The question here is which biaxial strain in the (0001) plane gives ReSeS (P-3m1) a volume per atom of 17.620 Å³, within 0.030 Å³. It is answered by a series of PBE+D3(BJ) calculations in VASP 6.6.1. Calculations are available only at the settings -2, -1, 0, +1 and +2 %.

The search begins at 0 %, where the result is 17.921 Å³. It is established that stretching a crystal usually gives it more volume. Since the value so far is too high, the search moved to -2 %, where the calculation gave 17.628 Å³. This meets the target of 17.620 Å³ within the tolerance, and the search concludes after two runs.